# Searching crystals that contain molybdenum for a target formation energy

This section identifies which of 11 crystals that contain molybdenum has a formation energy of -0.37 eV/atom, within 0.05 eV/atom. We calculated candidates one by one with LDA in SIESTA 5.4.2.

Earlier calculations provide the mean nearest-neighbour distance for all candidates. The table lists them.

| candidate | mean nearest-neighbour distance (Å) |
|---|---|
| Ta2WMo (Heusler) | 2.755 |
| HfTiW2Mo2 (Imm2) | 2.757 |
| CrMoO6 (P4/mmm) | 1.816 |
| TiMo (CsCl type) | 2.692 |
| NbWMo2S8 (P-6m2) | 2.405 |
| TiMoS4 (P-6m2) | 2.395 |
| MoSiGe (I4mm) | 2.612 |
| ReWMo2Te8 (Pmm2) | 2.702 |
| NbMoSeS3 (P3m1) | 2.445 |
| CoMoSe2S2 (Cm) | 2.314 |
| Ti3Al2Mo3C4 (P-3m1) | 2.197 |

Earlier results for crystals that contain molybdenum show that those with a larger mean nearest-neighbour distance mostly have a higher formation energy. We used this to guide the choice.

For CoMoSe2S2, the first candidate, the formation energy is -0.54 eV/atom.

To raise the result, we chose TiMoS4, whose mean nearest-neighbour distance is larger (2.395 Å). This gives -1.38 eV/atom.

TiMoS4 does not follow the rule of thumb, since its result lies further from the target. The mean nearest-neighbour distance is not the only factor. To raise the result, we chose HfTiW2Mo2, whose mean nearest-neighbour distance is larger (2.757 Å). This gives -0.05 eV/atom.

The linear estimate for the mean nearest-neighbour distance is 2.670 Å. Among those left, TiMo is closest, at 2.692 Å. Its value is -0.08 eV/atom.

To lower the result, we chose MoSiGe, whose mean nearest-neighbour distance is smaller (2.612 Å). This gives -0.36 eV/atom.

Its value matches -0.37 eV/atom within the tolerance, so this crystal is the one we looked for.